Among 12 crystals that contain niobium, one with a minimum direct gap of 2.967 eV, within 0.100 eV, was to be found. Candidates were calculated one at a time with PBE in Quantum ESPRESSO. Before these calculations, the structures were relaxed with PBEsol. For each candidate, the mean atomic mass, which was known beforehand, is given in the following table.

| candidate | structure | mean atomic mass (u) |
|---|---|---|
| TaNb2VO10 | Amm2 | 41.26 |
| Nb2O5 | Pmmn | 37.97 |
| Nb2O5 | P2/m | 37.97 |
| NbAlPb2O6 | P4/mmm | 63.03 |
| LuNbO4 | P-4m2 | 55.31 |
| AgNbO3 | Cmcm | 49.75 |
| LaNbO4 | C2/c | 49.30 |
| SrNb2O6 | P4/mmm | 41.05 |
| NbAlO4 | P-42_1m | 30.65 |
| Ba2ScNbO6 | Pmm2 | 50.85 |
| NbAlO4 | Pnc2 | 30.65 |
| LaNbO4 | P2/c | 49.30 |

Among crystals that contain niobium, earlier results indicate that the minimum direct gap is mostly smaller where the mean atomic mass is higher. This served as a guide in the search. For Ba2ScNbO6, the first candidate, the minimum direct gap came out as 1.395 eV. Too low, so the search moved to a lower mean atomic mass, choosing Nb2O5 (Pmmn) at 37.97 u. It gave 2.923 eV. The target of 2.967 eV is met within the tolerance, so this crystal is the one that was sought.